### Finding the biaxial strain in the (100) plane that gives TiNbAl3IrRu4 (Amm2) the wanted density

So here's the problem: for TiNbAl3IrRu4 (Amm2), what biaxial strain in the (100) plane gives a density of 10.002 g/cm³, to within 0.010 g/cm³? We'll work it out with PET-OMAD-S calculations in UPET. We can only run the calculation at a fixed set of settings, namely -2.25, -1.5, -0.75 and 0 %.

So first we try 0 %. That gives 9.752 g/cm³.
The value so far is too low. We know that stretching a crystal usually lowers its density, so the next setting should lie on the side that corrects this. That points to −1.5 %, which gives 9.918 g/cm³.
Using a straight line through the two latest runs, we'd expect the target at about −2.26 %. We run the nearest setting, −2.25 %, and get 9.998 g/cm³.
This is close enough to the target of 10.002 g/cm³, and we can stop.

To keep track, the table below lists every run so far in the order it was carried out.

\begin{tabular}{lr}
\hline
strain (\%) & density (g/cm³) \\
\hline
0 & 9.752 \\
-1.5 & 9.918 \\
-2.25 & 9.998 \\
\hline
\end{tabular}